Search among crystals that contain beryllium for a given band gap

The 13 crystals that contain beryllium considered here are calculated one at a time with PBE in GPAW, until one gives a band gap of 7.53 eV within 0.20 eV. Before these calculations, the structures were relaxed with PBEsol. The candidates and their known mean atomic masses are listed here.

| candidate | mean atomic mass (u) |
|---|---|
| Zn3BeTeS3 (R3m) | 53.62 |
| Zn2BeHgTe4 (I-42m) | 106.35 |
| BeO (wurtzite) | 12.51 |
| MnBe3AgAu3 (R3) | 97.59 |
| CsBe2BO3F2 (R32) | 27.53 |
| BeCd3Se2S2 (Cmm2) | 71.04 |
| BeSe (wurtzite) | 43.99 |
| ZnBeS2 (P-4m2) | 34.63 |
| BeTe4S (I-4) | 91.91 |
| Li2BeSiO4 (Pc) | 14.37 |
| BeSiN2 (I-42d) | 16.28 |
| BeGeTeC (I2_12_12_1) | 55.31 |
| BeAgSb (P6_3mc) | 79.55 |

Earlier results for crystals that contain beryllium show that those with a higher mean atomic mass mostly have a smaller band gap. This guides the choice of candidate.

The first candidate is BeGeTeC, with a band gap of 0.00 eV. With the result below the target, BeO follows, having a mean atomic mass of 12.51 u, which is lower. Its result is 7.56 eV. That result is within the tolerance, and this crystal is therefore the one sought.